**Matching a required maximum zone-centre phonon frequency without LO shift within crystals that contain tin**

The search covers 8 crystals that contain tin, and ends when a candidate with a maximum zone-centre phonon frequency without LO shift of 106.4 cm⁻¹, within 20.0 cm⁻¹, is found. Each PBE+rVV10L calculation is done in VASP 6.6.1.

Each candidate's mean atomic mass is available beforehand and is given in the table.

```
candidate                  mean atomic mass (u)
SnSe2 (CdI2 type)                            92
SnPb3Te4 (Pm-3m)                            156
SnPb3Se4 (Pm-3m)                            132
SnO (P4/nmm)                                 67
Si5Sn (P3m1)                                 43
AuSn3 (Cu3Au type)                          138
SnPbO3 (cubic perovskite)                    75
Mg2Sn (antifluorite)                         56
```

Earlier results for crystals that contain tin show that those with a higher mean atomic mass mostly have a lower maximum zone-centre phonon frequency without LO shift, which guides the choice of candidate.

The first calculation, for SnO, gives a maximum zone-centre phonon frequency without LO shift of 443.9 cm⁻¹. The value is above the target. The next candidate has a higher mean atomic mass: SnPb3Se4, at 132 u, which gives 97.4 cm⁻¹. With this result the crystal sought has been found, and the search ends.